At which share of Ag replaced by Co does the mean nearest-neighbour distance of Ag (fcc) come to 2.615 Å, within 0.020 Å? The question is addressed by calculations with PBE, carried out in VASP 6.6.1. Runs can be carried out at 0, 25, 50, 75 and 100 %, and at no other settings.

At 25 %, the initial calculation yields 2.857 Å. A second run at 0 % serves to find the direction, as the first value is too high. This run yields 2.932 Å. The last step went the wrong way, so the next run is made on the other side, at 75 %. The result is 2.613 Å. Since the target of 2.615 Å is met within the tolerance, the search stops here.